The aim is to find the strain along [100] under uniaxial stress at which Ti2Ni2Si3Ge (Pm) has a transverse strain of 0.9 % (tolerance 0.1 %). Calculations were run with MACE-MPA-0 in MACE 0.3.16. The available settings are limited to -2, -1, +1 and +2 %.

Starting at +2 %, the value obtained is -0.8 %. It is known that a crystal that is stretched in one direction usually shrinks across it. As the value at this point was too low, -1 % was chosen next and returned 0.4 %. A straight line through the last two runs reaches the target at about -2.2 %. The nearest available setting is -2 %, which gives 0.9 %. That lies close enough to 0.9 %, and the search stops after three runs.